Our task is to find the biaxial strain in the (100) plane that brings the volume per atom of Ti3SiSe8 (C2/m) to 20.432 Å³, within 0.030 Å³. Each trial is a calculation with PBEsol, run in VASP. Only a fixed set of settings can be run: -2.4, -1.6, -0.8 and 0 %.

At 0 %, the starting point, the value comes out as 20.601 Å³. Here the result is too high. Since stretching a crystal usually gives it more volume, we can tell where to look rather than guess. The next run uses -1.6 %, and it yields 20.256 Å³.

A linear estimate from the last two runs puts the target at about -0.78 %. The closest setting we can use is -0.8 %, and it gives 20.426 Å³. This meets the target of 20.432 Å³ within the tolerance. The search took three runs.